The task is to find the pressure at which the density of BiVO4 (I4_1/a) reaches 7.28 g/cm³, within 0.03 g/cm³. This is determined by calculations with PBE in the unnamed plane-wave code. Calculations are available only at the following settings: -2, -1, 0, 4.2 and 9 GPa.

The first run, at 4.2 GPa, gives 7.06 g/cm³.
The current result is too low. Since pressure raises the density, the next run uses 9 GPa, on the side this indicates. It gives 7.29 g/cm³.
This meets the target of 7.28 g/cm³ within the tolerance, and the search stops here.